# Finding the biaxial strain in the (001) plane at which Sr3HfTi2O9 (Cmmm) reaches a target density

We wanted to find the biaxial strain in the (001) plane at which the density of Sr3HfTi2O9 (Cmmm) came to 5.68 g/cm³, within 0.02 g/cm³, and answered this with MACE-MPA-0 calculations in MACE. Runs could be carried out only at -2, -1, 0, +1 and +2 %, so the search was restricted to these settings.

Starting at 0 %, we found 5.84 g/cm³.

At this stage the value was too high. It is known that stretching a crystal usually lowers its density. The search therefore continued with +1 %, and the result was 5.76 g/cm³.

Drawing a straight line through the last two results, we estimated the target at about +2.0 %. We ran at +2 %, the nearest available setting, and obtained 5.67 g/cm³.

With the result inside the tolerance around the target of 5.68 g/cm³, the search finished after three runs.